### Finding the strain along [0001] under uniaxial stress at which Cd4TeSe3 (P3m1) reaches the wanted uniaxial stress

Using PET-OMat-S+D3(BJ) in UPET 0.3.1, we search for the strain along [0001] under uniaxial stress at which the uniaxial stress of Cd4TeSe3 (P3m1) equals −0.774 GPa within 0.200 GPa. Runs are possible only at -3, -1.5, +1.5 and +3 %.

At −3 %, the first run gives −1.499 GPa. The value so far is too low. Since more stretching needs more tensile stress, the next run used +1.5 %, which gave 0.837 GPa. A linear estimate from the last two runs puts the target near −1.6 %. We run at −1.5 %, the closest available setting, and get −0.771 GPa. This is close enough to the target, and the search ends after three runs.